### Which biaxial strain in the (010) plane gives Mg3B5C (Amm2) the density we want?

At which biaxial strain in the (010) plane does the density of Mg3B5C (Amm2) reach 2.758 g/cm³, within 0.010 g/cm³? I answer this with PET-OMAD-S calculations in UPET 0.3.1. Runs are available at -2.4, -1.2, 0, +1.2 and +2.4 % and at no other setting.

The first calculation is at 0 %. It gives 2.825 g/cm³.

With the value too high, I look at what we know: stretching a crystal usually lowers its density. This points me to +2.4 %, and that run gives 2.705 g/cm³.

According to a linear estimate from the last two runs, about +1.3 % should hit the target. The nearest available choice is +1.2 %. It yields 2.764 g/cm³.

That is within the tolerance, which ends the search.